Which of 12 crystals of space group Cm that contain phosphorus has a band gap of 0.763 eV, to within 0.040 eV? Candidates are calculated one after another with PBE in CP2K 2026.2. The calculations start from structures that had already been relaxed at the r2SCAN level. Each candidate is listed below with its previously known mean atomic mass.

| candidate | mean atomic mass (u) |
|---|---|
| TaNbAsP | 94.9 |
| Al12SbAs2P9 | 36.4 |
| Al6SbAs3P2 | 47.5 |
| Ga6As3P2N | 59.9 |
| In6SbAs3P2 | 91.4 |
| Al5In2As6P | 60.4 |
| Al6As3P2N | 38.6 |
| AlIn5SbAs3P2 | 84.1 |
| Al4In2SbAs3P2 | 62.2 |
| Al5InSbAs3P2 | 54.9 |
| Nb8As3P5 | 70.2 |
| GaAlP2 | 39.7 |

The search is guided by earlier results for crystals of space group Cm that contain phosphorus: in these, a higher mean atomic mass is mostly accompanied by a smaller band gap.

For the first candidate, Ga6As3P2N, the calculation yields 0.000 eV. With the value too low, Al12SbAs2P9 is chosen next for its lower mean atomic mass of 36.4 u. The calculation returns 1.005 eV. The straight line defined by the last two results meets the target at a mean atomic mass of approximately 42.1 u. The next calculation is therefore for GaAlP2, whose mean atomic mass of 39.7 u is the closest available, and it gives 0.749 eV. With this result inside the tolerance, the crystal sought has been found after three runs.